I looked for an ionisation energy of 5.87 eV, within 0.10 eV, among 14 films with (100) faces. Each candidate was calculated in turn, using HSE06@PBE in GPAW. The structures were relaxed with PBE before these calculations. The table lists the band gap of every candidate. These values come from earlier calculations.

| candidate | crystal structure | film | band gap (eV) |
|---|---|---|---|
| Ga2AsP(100) | Pmn2_1 | 7.9 Å | 2.206 |
| Al2O3(100) | – | 12 Å, Al at the surface | 6.047 |
| Mg4ZnS5(100) | C2/m | 5.3 Å | 2.516 |
| Li3AgBrCl3(100) | I4mm | 12.9 Å | 4.066 |
| Pb3SeS2(100) | Imm2 | 8.6 Å | 1.772 |
| Li3PS4(100) | I-42m | 11.2 Å | 3.290 |
| Ga2SeS2(100) | Imm2 | 3.7 Å | 3.456 |
| Si2SnC3(100) | Imm2 | 9.7 Å | 1.047 |
| AlGaO3(100) | C2/m | 20.9 Å | 4.273 |
| Ga6AsP5(100) | C2 | 11.8 Å | 1.738 |
| In3SbAsP(100) | – | 9 Å, As at the surface | 1.056 |
| Sr4Sb2O(100) | I4/mmm | 10.0 Å | 0.867 |
| Cs2TeC2SN2(100) | – | 8 Å, Te at the surface | 4.344 |
| SrI2(100) | Pnma | 18.9 Å | 4.748 |

I chose by band gap. In earlier results for films with (100) faces, crystals with a larger band gap mostly have a higher ionisation energy.

The first run was for Al2O3(100). It gave an ionisation energy of 8.29 eV.

The value was too high, so the next candidate needed a smaller band gap. Li3PS4(100) has 3.290 eV. Its result was 6.52 eV.

The last two results, on a straight line, call for a band gap near 2.278 eV. Among the remaining crystals, Ga2AsP(100) is closest with 2.206 eV. Its result was 5.73 eV.

A straight line through the two latest results hits the target at a band gap of about 2.398 eV. The best match left is Mg4ZnS5(100), at 2.516 eV, and it gave 5.81 eV.

This one fits, so I stopped here.